At which pressure does the density of TaSbO5 (I4mm) reach 5.13 g/cm³, within 0.04 g/cm³? This section answers the question with MACE-MPA-0 calculations in MACE 0.3.16. The set of allowed settings is limited to 0, 3, 6 and 12 GPa.

A first calculation at 0 GPa yields 4.79 g/cm³. We know that pressure raises the density. With the current value too low, this points to 3 GPa as the next setting, which gives 4.91 g/cm³. From the last two runs, a linear estimate gives about 8.5 GPa. The run at 6 GPa, the nearest setting available, yields 5.03 g/cm³. Since the last step fell short of the target, we go on to 12 GPa. The result is 5.25 g/cm³. Neither 6 GPa nor 12 GPa gives a result within the tolerance, although 5.13 g/cm³ lies between their results and no setting exists between them. Of the two, 6 GPa is closer, with 5.03 g/cm³. If we draw a straight line between the two results, it meets the target at about 8.7 GPa.